### Which pressure gives LaSe (rock salt) the Fermi velocity I want

I wanted the pressure at which LaSe (rock salt) has a Fermi velocity of 8.508 ×10⁵ m/s, to within 0.020 ×10⁵ m/s. To find it, I ran rev-vdW-DF2 in CP2K. I have 0, 1.5, 3 and 6 GPa to choose from when setting up runs, and nothing in between.

I started at 1.5 GPa, which gives 8.179 ×10⁵ m/s. The value is below the target. To see which direction raises it, I ran 6 GPa next and got 8.516 ×10⁵ m/s. That is within the tolerance, so the search ends here. If I interpolate between runs, the setting for exactly 8.508 ×10⁵ m/s is about 5.89 GPa.